Searching crystals that contain titanium for a target density

Among 14 crystals that contain titanium, we looked for a density of 8.58 g/cm³, within 0.20 g/cm³. The density was computed with LDA in Quantum ESPRESSO for one candidate at a time. For each candidate, the table gives the known mean atomic mass.

| candidate | structure | mean atomic mass (u) |
|---|---|---|
| Ti2RuMo | P4/mmm | 73.2 |
| Sc2TiGeO6 | R3 | 30.6 |
| TiSi2 | fluorite | 34.7 |
| TiRh | P4/mmm | 75.4 |
| Sr2ZrTiO6 | P4/mmm | 41.0 |
| ZrTiN2 | P4/mmm | 41.8 |
| Ba2HfTiO6 | P4/mmm | 59.7 |
| ZrTi4N5 | I4/mmm | 35.3 |
| TiAlWMo | F-43m | 88.7 |
| TiAlAu2 | Heusler | 117.2 |
| YTiO3 | Pnma | 37.0 |
| Ti2In | I4/mmm | 70.2 |
| ZrTi | P4/mmm | 69.5 |
| TiFe8Mo3 | P3m1 | 65.2 |

Earlier results for crystals that contain titanium show that those with a higher mean atomic mass mostly have a higher density. We used this to guide the choice. The first candidate is YTiO3. Its density is 5.61 g/cm³. The result falls short of the target. ZrTi, with its higher mean atomic mass of 69.5 u, gives 6.14 g/cm³. To raise the result, we chose TiAlWMo, whose mean atomic mass is higher (88.7 u). This gives 9.86 g/cm³. A straight line through the last two results points to a mean atomic mass near 82.1 u. The nearest candidate left is TiRh (75.4 u), and it gives 8.89 g/cm³. A linear estimate places the target near a mean atomic mass of 71.1 u. The closest remaining candidate is Ti2In, with 70.2 u, which gives 6.69 g/cm³. A straight line through the last two results puts the target at a mean atomic mass of about 74.7 u. Of the remaining candidates, Ti2RuMo comes nearest (73.2 u). It gives 8.48 g/cm³. The result is within the tolerance, so the search ends with this crystal after six runs.